### Screening films with (110) faces that contain oxygen for a target ionisation energy

The task is to find, among 14 films with (110) faces that contain oxygen, a crystal whose ionisation energy is 4.53 eV to within 0.10 eV. Each candidate is calculated separately using VASP with PBEsol.

For each candidate, the mean nearest-neighbour distance from earlier calculations is listed below.

| candidate | crystal structure | film | mean nearest-neighbour distance (Å) |
|---|---|---|---|
| SiGeO4(110) | C222_1 | 10.0 Å | 1.66 |
| Ti2N2O(110) | Cmc2_1 | 10.3 Å | 1.82 |
| MgWO4(110) | I4_1/amd | 7.1 Å | 1.83 |
| MgZnO2(110) | P4/mmm | 10.6 Å | 2.11 |
| Ta2O5(110) | Cmmm | 7.3 Å | 1.89 |
| Mg2Cd3O5(110) | – | 9 Å, Mg at the surface | 2.04 |
| SiCO4(110) | C222_1 | 4.4 Å | 1.43 |
| Cd2As2O7(110) | C2/m | 5.5 Å | 1.80 |
| Zn2SeO(110) | – | 8 Å, O at the surface | 2.09 |
| HfO2(110) | I4_1/amd | 7.0 Å | 1.98 |
| HfSiO4(110) | I4_1/amd | 7.0 Å | 1.72 |
| Mg3Zn2O5(110) | I4/mmm | 8.5 Å | 2.10 |
| Mg2ZnCdO4(110) | P4mm | 4.4 Å | 2.10 |
| Si2N2O(110) | Cmc2_1 | 9.4 Å | 1.66 |

Among films with (110) faces that contain oxygen, earlier results show that a larger mean nearest-neighbour distance mostly goes with a lower ionisation energy. I let this guide which candidate to try. Starting with SiGeO4(110), I get 8.09 eV for the ionisation energy. Above target, so the next candidate is MgZnO2(110), with a larger mean nearest-neighbour distance of 2.11 Å. It gives 4.56 eV. This is the crystal I was looking for, so the search ends after two runs.